### Which of the crystals that contain tellurium has the volume per atom I am after

Using PBE in VASP, I compute the volume per atom of one candidate after another among 9 crystals that contain tellurium until one is at 24.742 Å³ to within 0.500 Å³. Known beforehand for all candidates: the mean atomic mass, as follows.

\begin{tabular}{lrr}
\hline
candidate & structure & mean atomic mass (u) \\
\hline
FeAuTe2 & P-3m1 & 127 \\
ZnTe & zinc blende & 96 \\
CdPb2Te3 & P-3m1 & 152 \\
Ba2MgTeO6 & Fm-3m & 52 \\
MgHg4Te4Se & I-4 & 142 \\
ScGeSbTe2Se2 & I-4m2 & 93 \\
Pb2TeSe & P4/mmm & 155 \\
Cd5HgTe6 & P3m1 & 127 \\
Cd2SnTeSe2 & P3m1 & 105 \\
\hline
\end{tabular}

Previous results for crystals that contain tellurium link a higher mean atomic mass with a larger volume per atom in most cases, and I choose the next candidate with that in mind.

Candidate 1 is MgHg4Te4Se. Result: 35.108 Å³.

The result is above the target, so I picked ScGeSbTe2Se2, with a lower mean atomic mass of 93 u. Result: 28.538 Å³.

Above target. Next candidate: Ba2MgTeO6, mean atomic mass 52 u, which is lower. It gives 13.834 Å³.

Stopping the search. By the guiding rule and what I have computed, the mean atomic mass of the crystal I am after should sit between 52 u and 93 u. None of the remaining candidates lies there. Closest so far: ScGeSbTe2Se2, at 28.538 Å³.